For BaO (NiAs type), the biaxial strain in the (11-20) plane is changed until the median optical transition energy comes to 7.18 eV, within 0.01 eV. Method: LDA. Program: Elk 10.4.9. The calculations use structures relaxed beforehand with HSE06. Runs are available only at -2.4, -1.6, -0.8 and 0 %.

The first run is at -1.6 %. It gives 7.21 eV. Too high. A second run at 0 % shows which way to go. It gives 7.14 eV. By a straight line through the last two results, the target lies near -0.91 %. So the next run is at -0.8 %. It gives 7.18 eV. This meets the target of 7.18 eV. No further runs.

The runs above are collected in the following table, oldest first.

| strain (%) | median optical transition energy (eV) |
|---|---|
| -1.6 | 7.21 |
| 0 | 7.14 |
| -0.8 | 7.18 |